Among 15 crystals of space group C2/m, one with a density of 5.730 g/cm³, within 0.200 g/cm³, was to be found. Candidates were calculated one at a time with rev-vdW-DF2 in VASP. The following table lists the mean atomic mass of each candidate, as already known:

| candidate | mean atomic mass (u) |
|---|---|
| Ge2OF2 | 39.9 |
| Sb2AsTe2 | 114.7 |
| CdSn3Se4 | 98.1 |
| HfTiSe3S | 82.6 |
| Bi2Te2O | 137.8 |
| TiSn2Se6 | 84.3 |
| Sb2Te2Se | 115.5 |
| Pb2OF2 | 93.7 |
| NiAsSe3 | 74.1 |
| Bi4Te3Se3 | 145.6 |
| AlI | 76.9 |
| CdFeCl4 | 51.7 |
| CoAuSn4 | 121.8 |
| V2PbO6 | 45.0 |
| Sn3SeS2 | 83.2 |

The candidates were chosen with the help of earlier results for crystals of space group C2/m, in which a higher mean atomic mass mostly goes together with a higher density. The first calculation was done for Sb2AsTe2 and gave a density of 6.368 g/cm³. To bring the result down, CdSn3Se4 was taken next, as its mean atomic mass of 98.1 u is lower. It gave 6.124 g/cm³. By a linear estimate through the last two results, the target lies at a mean atomic mass of about 71.3 u. Among the remaining candidates, NiAsSe3 is closest, at 74.1 u, and gave 5.863 g/cm³. The target of 5.730 g/cm³ is met within the tolerance, so this crystal is the one that was sought.